## Searching among crystals that contain tin for a given shear modulus

The task is to find, among 11 crystals that contain tin, a crystal with a shear modulus of 63.33 GPa, to within 3.00 GPa. Each candidate is calculated separately with CHGNet 0.3.0 in the chgnet package. We start from values found in earlier calculations. The following table gives the volume per atom for each candidate.

```
candidate         structure  volume per atom (Å³)
Sr2MnSnO6            P4/mmm                 12.90
Ge7Sn                 P-43m                 25.36
SrSnO3     cubic perovskite                 13.93
WSn3O8                   P2                 13.20
SnO2                 rutile                 12.59
W2SnO8                 Cmmm                 12.21
AgSn2SbO6                R3                 15.10
PtSn2              fluorite                 23.07
SiSn            zinc blende                 27.79
HfSnO4                 Cmmm                 12.68
BaSnSO2              P4/mmm                 18.57
```

Among crystals that contain tin, a larger volume per atom has mostly gone with a lower shear modulus in earlier results. This helps us decide which candidate to try.

1. First in line is WSn3O8. The calculated shear modulus is 30.98 GPa.
2. The result falls short of the target. So we look for a smaller volume per atom and take W2SnO8, with 12.21 Å³. Its result is 99.04 GPa.
3. Following the straight line through the last two results leads to a volume per atom near 12.73 Å³. The best match left is HfSnO4, at 12.68 Å³. Its value is 70.36 GPa.
4. That is too high, so next we pick a crystal with a larger volume per atom: Sr2MnSnO6, at 12.90 Å³. It gives 63.33 GPa.

This is within the tolerance of the target, so this crystal is the one we were looking for.